### Tuning the density of RbLiSe (P4/nmm) through the strain along [100] under uniaxial stress

At which strain along [100] under uniaxial stress does the density of RbLiSe (P4/nmm) come to 3.63 g/cm³, within 0.01 g/cm³? This is determined here by calculations with PBEsol, carried out in VASP 6.6.1. Only the settings -2.4, -1.2, 0, +1.2 and +2.4 % were available for the runs.

Starting from -2.4 %, the first result is 3.72 g/cm³. At this point the result is too high. It is known that stretching a crystal usually lowers its density. This points the search toward -1.2 %, where the value is 3.70 g/cm³. A straight line through the last two runs reaches the target at about +3.0 %. The nearest available setting is +2.4 %, which gives 3.63 g/cm³. That value is close enough to the target of 3.63 g/cm³, and no further runs are needed.